## Searching indium-doped crystals for a wanted substitution energy

We are looking for a crystal among 11 indium-doped crystals whose substitution energy is 9.29 eV to within 0.20 eV. The substitution energy is calculated for one candidate after another, using PBEsol in Quantum ESPRESSO 7.5.

For each candidate, the distance to the site's neighbours is known from previous calculations. These values are collected here.

| candidate | crystal structure | defect | mean distance to neighbours (Å) |
|---|---|---|---|
| BaCd11 | I4_1/amd | In-doped, cell of 24 atoms | 3.201 |
| WO3 | P4/ncc | In-doped, cell of 32 atoms | 2.057 |
| CoNiSi4 | P4/mmm | In-doped, −1% biaxial strain in the (001) plane, cell of 24 atoms | 2.432 |
| Ge2SiN4 | I-42d | In-doped, cell of 28 atoms | 2.073 |
| LaZn | CsCl type | In-doped, cell of 32 atoms | 3.297 |
| CdPbSeS | R3m | In-doped, cell of 28 atoms | 2.807 |
| K2Hg2BiSb | P-6m2 | In-doped, cell of 24 atoms | 2.838 |
| SrAlSi | P-6m2 | In-doped, cell of 24 atoms | 2.547 |
| NiSi2 | Immm | In-doped, +2% biaxial strain in the (110) plane, cell of 24 atoms | 2.472 |
| Ge | diamond | In-doped, cell of 32 atoms | 2.570 |
| AlCoO3 | R-3 | In-doped, cell of 40 atoms | 2.112 |

Earlier results for indium-doped crystals show that those with a larger distance to the site's neighbours mostly have a lower substitution energy. We used this to guide our choice of candidates.

Our first choice is In-doped Ge, with a calculated substitution energy of 0.67 eV. We need to bring the value up, so the next crystal should have a smaller distance to the site's neighbours. We pick In-doped WO3 (2.057 Å) and get 9.20 eV. That matches the target of 9.29 eV, and so this crystal is the one sought. The search took two runs in total.